## Finding the strain along [001] under uniaxial stress that gives La4NiO8 (Cmmm) a chosen transverse strain

At which strain along [001] under uniaxial stress does the transverse strain of La4NiO8 (Cmmm) reach 0.15 %, within 0.03 %? This section answers the question with PBEsol calculations in VASP. The set of allowed settings is limited to -1, -0.5, +0.5 and +1 %.

The first run, at +0.5 %, gives −0.16 %. At this point the value is too low. It is known that a crystal that is stretched in one direction usually shrinks across it, so the search moves to −1 %. The result there is 0.32 %. From the last two runs, a linear estimate gives about −0.47 %. The run at −0.5 %, the nearest setting available, yields 0.16 %. This is within the tolerance, so the search ends after three runs.

Here is an overview of all the runs, given in the same order as they were made.

| strain (%) | transverse strain (%) |
|---|---|
| 0.5 | −0.16 |
| −1 | 0.32 |
| −0.5 | 0.16 |